This search concerns WN (WC type). We want the share of N replaced by P at which its volume per atom is 13.1 Å³, within 0.2 Å³. All runs use PBEsol in VASP. You can run the calculation at 0, 33.3, 66.7, 83.3 and 100 %, but at no other setting.

First we calculate at 83.3 %. This gives 13.6 Å³. The result is above the target. To find the direction, we run at 66.7 %. This gives 13.0 Å³. That meets the target of 13.1 Å³. No more runs are needed.